### The biaxial strain in the (010) plane at which GaIn4P5 (Cm) attains a prescribed strain normal to the plane

The question is at which biaxial strain in the (010) plane the strain normal to the plane of GaIn4P5 (Cm) reaches 2.251 %, within 0.200 %. It is answered by calculations with PET-OMat-S+D3(BJ) in UPET 0.3.1. At settings other than -3, -1.5, +1.5 and +3 %, no runs could be done.

The search begins at −1.5 %, where the result is 1.057 %.

The current result is too low, and a crystal that is stretched in a plane usually gets thinner across it. This fixes the side on which the next setting is chosen. At −3 % the calculation gives 2.264 %.

The deviation from the target is now within the tolerance, and the search is concluded.